For CdTe (rock salt), we look for the biaxial strain in the (001) plane that gives a mean nearest-neighbour distance of 2.980 Å, to within 0.007 Å. Each run is a MACE-MPA-0 calculation in MACE 0.3.16. The choice is restricted to -4.5, -3, -1.5 and 0 %, since these are the only settings at which a run can be made.

We begin at 0 % and obtain 3.072 Å. So far the value is too high. Physics gives a clear hint here: stretching a crystal usually moves its atoms apart. Following that hint, we move to -3 % and obtain 2.980 Å. This is within the tolerance, and the search ends here after two runs.